We look for the biaxial strain in the (001) plane that brings the mean nearest-neighbour distance of Al6CoRhRu4 (P4mm) to 2.562 Å, with a tolerance of 0.001 Å, using PBEsol calculations in GPAW 26.7.0. The runs are restricted to 0, +0.75, +1.5 and +2.25 %, and no other settings can be used.

At +1.5 %, the first calculation gives 2.570 Å. Our value is too high. It is known that stretching a crystal usually moves its atoms apart, so the search continues with 0 %. This gives 2.554 Å. A straight line through the last two runs reaches the target at about +0.75 %. The nearest available setting is +0.75 %, which gives 2.562 Å. This is within the tolerance, so the search stops here.